**How we picked a crystal by its effective electron mass from crystals that contain zinc**

The question was which of 9 crystals that contain zinc had an effective electron mass of 0.145 mₑ, within 0.005 mₑ. We calculated the effective electron mass one candidate at a time, with LDA in VASP 6.6.1. Here is the band gap for each candidate, as known from earlier calculations.

<table>
<tr><th>candidate</th><th>band gap (eV)</th></tr>
<tr><td>MgZn2CdO4 (P3m1)</td><td>0.568</td></tr>
<tr><td>Zn2Cd4Te4SeS (C2)</td><td>0.527</td></tr>
<tr><td>Zn2HgSeS2 (Cm)</td><td>0.696</td></tr>
<tr><td>Zn4CdTe5 (I-4m2)</td><td>1.085</td></tr>
<tr><td>ZnCu2SiSe4 (I-42m)</td><td>0.427</td></tr>
<tr><td>Mg3Zn4CdS8 (Pm)</td><td>2.052</td></tr>
<tr><td>MgZnCd4S6 (Pm)</td><td>1.355</td></tr>
<tr><td>MgZn2CdO4 (Pmm2)</td><td>0.766</td></tr>
<tr><td>ZnAl2SiO6 (I4/m)</td><td>1.851</td></tr>
</table>

The choice was guided by earlier results for crystals that contain zinc, where those with a larger band gap mostly also had a larger effective electron mass.

We started with Zn2HgSeS2, which gave 0.081 mₑ. That was too low, so the next crystal had a larger band gap. It was Zn4CdTe5, with 1.085 eV, and it gave 0.078 mₑ. Against the rule, Zn4CdTe5 ended up further from the target, a reminder that band gap was not everything. We carried on. To bring the value up, the next pick had a larger band gap. It was MgZnCd4S6, whose band gap was 1.355 eV, and the result was 0.146 mₑ. That result met the target, and we were done after three runs.